Task: among 11 crystals of space group C2, find one with a band gap of 1.810 eV, within 0.090 eV. Each candidate is calculated separately with PBEsol in Quantum ESPRESSO.

Known from earlier calculations, the formation energy of each candidate is given in the following table.

| candidate | formation energy (eV/atom) |
|---|---|
| GaInCu2W4O16 | -1.8633 |
| Ga5As2P3 | -0.3668 |
| In4CuAuSn4 | -0.0686 |
| AgAsO2 | -0.7681 |
| Mg2Zn3HgO6 | -1.6425 |
| TaNb2CN2 | -1.0223 |
| Mg2ZnCdO4 | -1.9512 |
| Ga2In4Sb3As3 | -0.1442 |
| Zn6Te5Se | -0.4277 |
| Al2Cu2SeS3 | -0.7745 |
| Na3LiAl4O8 | -2.6209 |

For crystals of space group C2, the formation energy and the band gap mostly move in opposite directions in earlier results, with a higher formation energy going with a smaller band gap. The choice below follows this.

1. The first candidate is Al2Cu2SeS3, with a band gap of 1.446 eV.
2. Too low. A lower formation energy is needed, so Mg2Zn3HgO6 (-1.6425 eV/atom) is next, giving 0.582 eV.
3. Contrary to the rule of thumb, the result for Mg2Zn3HgO6 lies further from the target, which shows that formation energy is not all that matters. We carry on. Since the result is too low, we pick a crystal with a lower formation energy, namely Na3LiAl4O8 (-2.6209 eV/atom), and get 3.822 eV.
4. Drawing a straight line through the last two results gives a formation energy of about -2.0133 eV/atom. The closest remaining candidate is Mg2ZnCdO4, at -1.9512 eV/atom, which gives 1.853 eV.

Here the search ends, since this is the crystal we wanted.